Finding a crystal with a specified volume per atom among crystals that contain magnesium

Among 11 crystals that contain magnesium, one with a volume per atom of 31.21 Å³ (within 0.80 Å³) is sought. Candidates are calculated one after the other with PET-OMat-S in UPET. The known values of mean atomic mass for all candidates are given in the following table.

```
candidate             mean atomic mass (u)
Mg5Se2S3 (R3m)                          38
Ba4MgZnAs4 (I222)                       94
CaMgHN (Imma)                           20
Mg14MnCuO16 (P4/mmm)                    22
BaMg2Sb2 (Cmc2_1)                       86
MgCdGe2O4 (R3m)                         43
Sr2MgCd3Bi2Sb2 (Cm)                    120
MgCdSe2 (Amm2)                          74
Mg4Si2GeSnN8 (P1)                       29
MgCd3Cu2O6 (P3m1)                       49
MgScInC2 (P-4m2)                        42
```

For crystals that contain magnesium, earlier results show that a higher mean atomic mass mostly goes with a larger volume per atom. This was used to guide the choice.

A first calculation for Sr2MgCd3Bi2Sb2 yields 32.31 Å³.

To bring the result down, Ba4MgZnAs4 was tried, having a lower mean atomic mass of 94 u. It gives 32.08 Å³.

Too high a value is obtained, so the search moves to a lower mean atomic mass. BaMg2Sb2, at 86 u, gives 31.56 Å³.

This is therefore the crystal that was being looked for, with the target of 31.21 Å³ met within tolerance.